This search covers 11 crystals of space group P-6m2. The target is a maximum zone-centre phonon frequency without LO shift of 221 cm⁻¹, within 20 cm⁻¹, calculated with SevenNet-l3i5 in SevenNet for one candidate at a time. The mean atomic mass is already known for each candidate and is listed below.

```
candidate	mean atomic mass (u)
Mg3CuS4	33
RbIn6Ni4	92
Zn2PF	45
InAgAu2	154
Sc2GaInO6	37
Sc2AlBi3	124
Na2LiBiO4	41
CdAuSn2	137
LiAl2AgO4	29
TaW2N3	98
Sr2NiCuAs2	75
```

Within crystals of space group P-6m2, earlier data show that crystals with a higher mean atomic mass mostly have a lower maximum zone-centre phonon frequency without LO shift. This is used to direct the search.

For the first candidate, RbIn6Ni4, the maximum zone-centre phonon frequency without LO shift is found to be 186 cm⁻¹. This is too low, so a crystal with a lower mean atomic mass is taken next: Sr2NiCuAs2, whose mean atomic mass is 75 u. It gives 187 cm⁻¹. The value lies below the target. The next candidate has a lower mean atomic mass: Zn2PF, at 45 u, which gives 329 cm⁻¹. Status: no match. Wanted mean atomic mass: between 45 u and 75 u, as inferred from the results so far and the search rule. Untried candidates in that range: none. Closest result: Sr2NiCuAs2, 187 cm⁻¹.